Target: a maximum atomic spin moment of 1.487 μB, with a tolerance of 0.040 μB. Candidates: 8 crystals of space group P-6m2 that contain ruthenium. Each is calculated in turn with PBEsol in FLEUR MaX-R8.1. Structural relaxation was done beforehand, with PBE.

We start from the density of states near the Fermi level of each candidate, known from earlier calculations:

| candidate | DOS within 0.2 eV of the Fermi level (states/eV per atom) |
|---|---|
| Co3Ag5Ru2 | 0.83 |
| Co2CuRu | 0.98 |
| Co2NiRu | 1.37 |
| CoRu2Mo | 1.14 |
| Co2PdRuGe2 | 1.30 |
| Ru4SiPb | 1.44 |
| Co3Cu5Ru2 | 0.85 |
| Ru4SiGe | 1.38 |

For crystals of space group P-6m2 that contain ruthenium, earlier results show that the maximum atomic spin moment is mostly smaller where the density of states near the Fermi level is higher. We let this guide the search. For Ru4SiGe, the first crystal calculated, the maximum atomic spin moment is 0.482 μB. The result is below the target, which points to a crystal with a lower density of states near the Fermi level. For Co3Ag5Ru2, with a density of states near the Fermi level of 0.83 states/eV per atom, the value obtained is 1.507 μB. This is the crystal we were looking for, so the search ends here.